PBE calculations in GPAW 26.7.0, one candidate at a time, are used to find which of 9 crystals of space group P4/nmm that contain fluorine reaches a band gap of 0.83 eV within 0.10 eV.

For guidance, the mean atomic mass of each candidate is listed:

| candidate | mean atomic mass (u) |
|---|---|
| BaZnPF | 63 |
| SrZnPF | 51 |
| PClF4 | 24 |
| BaCuSbF | 85 |
| PIF4 | 39 |
| BaZnAsF | 74 |
| BaFeSbF | 83 |
| CaClF | 32 |
| PBrF4 | 31 |

Earlier results show that crystals of space group P4/nmm that contain fluorine with a higher mean atomic mass mostly have a smaller band gap. The selection follows this trend. First, PIF4 is calculated: 1.97 eV. Too high. A higher mean atomic mass is needed, so SrZnPF (mean atomic mass 51 u) is calculated, giving 0.89 eV. The search stops here: this is the crystal sought.